# The band gap across crystals of space group P-4m2 that contain arsenic and the crystal closest to a target

We search 14 crystals of space group P-4m2 that contain arsenic for a band gap of 0.38 eV, within 0.04 eV, calculating one candidate after another with PBE in the unnamed code. Earlier calculations give the volume per atom of each candidate. The table below lists them.

| candidate | volume per atom (Å³) |
|---|---|
| GaIn3As4 | 28.1 |
| AlInAs2 | 26.3 |
| Ga2AsP | 22.2 |
| Ga4AsP3 | 21.5 |
| GaBAs2 | 18.4 |
| In4Sb3As | 34.7 |
| Ga4SbAs3 | 25.2 |
| GaAlAs2 | 23.6 |
| AlIn3As4 | 27.9 |
| Ga5InAs6 | 24.7 |
| Al5BAs6 | 21.8 |
| Cs3Au2As2 | 55.3 |
| AsP2 | 25.4 |
| B2SbAs | 16.1 |

In earlier results for crystals of space group P-4m2 that contain arsenic, the band gap was mostly smaller where the volume per atom was larger. This tells us which candidate to try next.

The first candidate is B2SbAs, and its band gap comes out as 0.85 eV. Since that is too high, we choose AlInAs2, with a larger volume per atom of 26.3 Å³, and obtain 0.48 eV. The linear estimate from the last two results is a volume per atom of about 29.1 Å³. Of those left, GaIn3As4 is nearest at 28.1 Å³: 0.00 eV. Since that is too low, we choose AlIn3As4, with a smaller volume per atom of 27.9 Å³, and obtain 0.00 eV. So here is where the search ends. Going by the results so far and the rule we searched with, the crystal we want should have a volume per atom between 26.3 Å³ and 27.9 Å³. None of the untried candidates falls in that window. The closest we got was AlInAs2, at 0.48 eV.